Searching among crystals of four elements for a chosen maximum zone-centre phonon frequency without LO shift

The aim of this search is to find which of 16 crystals of four elements has a maximum zone-centre phonon frequency without LO shift of 270.2 cm⁻¹, within 20.0 cm⁻¹. The maximum zone-centre phonon frequency without LO shift is calculated with PET-OMat-S in UPET 0.3.1 for one candidate at a time.

Earlier calculations provide the bulk modulus of each candidate, and the table below summarises them.

```json
[
  {"candidate": "Hf2MnZnO6", "structure": "R3", "bulk modulus (GPa)": 145},
  {"candidate": "TiV2MoN4", "structure": "P3m1", "bulk modulus (GPa)": 315},
  {"candidate": "Ba2Pd4Sb3P", "structure": "P4mm", "bulk modulus (GPa)": 49},
  {"candidate": "Ca2Hf2SnCl5", "structure": "Immm", "bulk modulus (GPa)": 48},
  {"candidate": "Cs2TlNiF6", "structure": "Fm-3m", "bulk modulus (GPa)": 48},
  {"candidate": "Mg5TeSe3S", "structure": "Imm2", "bulk modulus (GPa)": 44},
  {"candidate": "AlGa4Sb3As2", "structure": "R3m", "bulk modulus (GPa)": 49},
  {"candidate": "ZnAl6SiN8", "structure": "Pm", "bulk modulus (GPa)": 189},
  {"candidate": "Fe2CoNi2Pt5", "structure": "P4mm", "bulk modulus (GPa)": 152},
  {"candidate": "Ga4InSb3P2", "structure": "R3m", "bulk modulus (GPa)": 51},
  {"candidate": "K2OsMoO6", "structure": "P4/mmm", "bulk modulus (GPa)": 174},
  {"candidate": "La2ZnSiO6", "structure": "P4/mmm", "bulk modulus (GPa)": 169},
  {"candidate": "Cd2Hg2TeS3", "structure": "P3m1", "bulk modulus (GPa)": 44},
  {"candidate": "Li6MnCoN4", "structure": "I222", "bulk modulus (GPa)": 91},
  {"candidate": "Al2Ga2SbN3", "structure": "Pm", "bulk modulus (GPa)": 97},
  {"candidate": "Mg3HgSe2S2", "structure": "Cmm2", "bulk modulus (GPa)": 48}
]
```

Among crystals of four elements, earlier results show that those with a higher bulk modulus mostly also have a higher maximum zone-centre phonon frequency without LO shift. This trend guided the choice of candidates.

The first candidate is Hf2MnZnO6, and its maximum zone-centre phonon frequency without LO shift comes out as 641.5 cm⁻¹. With the result too high, Cd2Hg2TeS3 is chosen next for its lower bulk modulus of 44 GPa. It gives 269.8 cm⁻¹. This value meets the target within the tolerance, so this crystal is the one being looked for.